## The work function of films with (100) faces compared with a target value

The task is to find, among 13 films with (100) faces, one with a work function of 3.22 eV, to within 0.06 eV. Each candidate is calculated separately with PBEsol in VASP.

The following table collects the mean nearest-neighbour distance of the candidates from earlier calculations.

```
candidate        crystal structure                    film  mean nearest-neighbour distance (Å)
Cu3Se2(100)                P-42_1m                   9.4 Å                                2.338
Ti2Ni2SiGe(100)             Pmn2_1                   7.3 Å                                2.360
GaRu2P(100)                   P2_1                   9.4 Å                                2.329
RuC2(100)                     Pmmn                   3.8 Å                                1.595
NbMo2(100)                    Fmmm                   7.9 Å                                2.558
Ce2Fe2SiSn(100)                  –  8 Å, Sn at the surface                                2.454
ZrGeSb(100)                 P4/nmm                   3.8 Å                                2.733
CoIrSi2(100)                  P2_1                  13.7 Å                                2.326
InNi2Sb(100)                Pmn2_1                   7.6 Å                                2.525
Ti2O3(100)                    Pnma                  11.7 Å                                1.981
BaMgSi(100)                 P4/nmm                   6.9 Å                                2.906
EuRh2As2(100)               I4/mmm                   4.0 Å                                2.480
NiCu5(100)                    C2/m                   7.5 Å                                2.437
```

For films with (100) faces, previous results suggest a simple guide: where the mean nearest-neighbour distance is larger, the work function is mostly smaller. The candidates are picked with this in mind.

For GaRu2P(100), the first candidate, the calculated work function is 4.68 eV.

The value is too high. A larger mean nearest-neighbour distance should help, so BaMgSi(100) (2.906 Å) is next. Its result is 3.21 eV.

With this result the search is complete, and this is the crystal that was looked for.